Which of these 17 films that contain copper has a work function of 4.711 eV, within 0.070 eV? We calculate the work function for one candidate at a time, using PBEsol in GPAW. Each candidate's mean nearest-neighbour distance is known from earlier calculations, as shown in this table:

| candidate | crystal structure | film | mean nearest-neighbour distance (Å) |
|---|---|---|---|
| CoCuSi4(11-20) | R-3m | 5.8 Å | 2.32 |
| ScCu(010) | Cmcm | 4.9 Å | 2.63 |
| CuAuSn(001) | – | 13 Å, Sn at the surface | 2.71 |
| HfCu2P2(10-11) | P-3m1 | 8.6 Å | 2.33 |
| NiCu(001) | P4/nmm | 7.0 Å | 2.45 |
| CuAg2Sn(100) | Pmn2_1 | 6.9 Å | 2.78 |
| NiCu2(111) | fluorite | 9.3 Å | 2.31 |
| TiCu(11-20) | WC type | 7.9 Å | 2.45 |
| TiAl2Cu(110) | P4/mmm | 8.1 Å | 2.58 |
| Zr2Cu(110) | I4/mmm | 6.8 Å | 2.72 |
| AlGaCu(110) | half-Heusler | 12.2 Å | 2.48 |
| NiCuAgSn(110) | F-43m | 8.7 Å | 2.59 |
| AlInCu(110) | Fmmm | 8.8 Å | 2.52 |
| CoNi2CuIr(001) | – | 12 Å, Ir at the surface | 2.44 |
| In8CuAu(010) | C222 | 11.9 Å | 2.73 |
| Cu3Sn(0001) | P6_3/mmc | 6.4 Å | 2.63 |
| CuAu(100) | Pmmn | 8.4 Å | 2.55 |

Earlier results tell us something useful about films that contain copper: when the mean nearest-neighbour distance is larger, the work function is mostly smaller. This guides which candidate we pick.

For Zr2Cu(110), the first one we try, the work function is 3.914 eV. The value is below the target. We move to a smaller mean nearest-neighbour distance and pick AlInCu(110), with 2.52 Å, which gives 4.029 eV. Too low. So we look for a smaller mean nearest-neighbour distance and choose HfCu2P2(10-11), at 2.33 Å. Its result is 5.268 eV. A straight line through the last two results puts the target at a mean nearest-neighbour distance of about 2.42 Å. Of the crystals left, CoNi2CuIr(001) comes nearest, with 2.44 Å, and it gives 5.477 eV. The result for CoNi2CuIr(001) moved away from the target, against the rule of thumb. So the mean nearest-neighbour distance does not decide everything here, and we carry on with the search. To bring the value down, we go to a crystal with a larger mean nearest-neighbour distance: AlGaCu(110), at 2.48 Å. This gives 4.550 eV. To bring the value up, we go to a crystal with a smaller mean nearest-neighbour distance: NiCu(001), at 2.45 Å. This gives 4.694 eV. This crystal meets the target of 4.711 eV, so no more candidates need to be checked. In total the search took six runs.